Finding the shear strain between [001] and [110] that gives MgO (rock salt) a target minimum direct gap

We looked for the shear strain between [001] and [110] that brings the minimum direct gap of MgO (rock salt) to 5.67 eV (tolerance 0.01 eV), calculating with r2SCAN+D4 in VASP 6.6.1. Calculations can only be run at the following settings: 0, +1.12, +2.25 and +3.38 %.

Starting at 0 %, we obtain 5.82 eV. Starting from an extreme setting gave a value above the target. That leaves only the settings on one side, and +2.25 % comes next, at 5.73 eV. Drawing a straight line through the last two results suggests about +3.8 %. The nearest setting we can use is +3.38 %, giving 5.68 eV. That falls within the tolerance, which ends the search after three runs.